# Screening crystals of space group P4mm that contain tin by density

Our aim is a crystal with a density of 7.88 g/cm³, within 0.10 g/cm³, among 10 crystals of space group P4mm that contain tin. We calculate candidates one after the other with PET-OMat-S in UPET. The following table gives the known mean atomic mass for each candidate.

```
candidate  mean atomic mass (u)
In4Cu3Sn                     96
Mn3Cu3Sn2                    74
CoCu2Sn                      76
Ba2TiSnO6                    54
Hf2Sn2PI                    125
MnCr3GaSn                    67
ZnCoNiSn                     75
CoNiSiSn                     66
Sr2SnSbP2                    80
In4Au3Sn                    146
```

Among crystals of space group P4mm that contain tin, a higher mean atomic mass mostly goes with a higher density, according to earlier results. The search uses this to pick candidates. First we calculate Sr2SnSbP2 and obtain 4.52 g/cm³. The result is too low, so we move to a crystal with a higher mean atomic mass: In4Au3Sn, with 146 u. It gives 10.36 g/cm³. The linear estimate through the last two points is a mean atomic mass of 118 u. The nearest candidate still open is Hf2Sn2PI, with 125 u. The result is 9.20 g/cm³. By linear estimate from the last two results, the target lies near a mean atomic mass of 101 u. The closest remaining candidate, In4Cu3Sn at 96 u, gives 7.88 g/cm³. This is the crystal in question, and the search ends after four runs.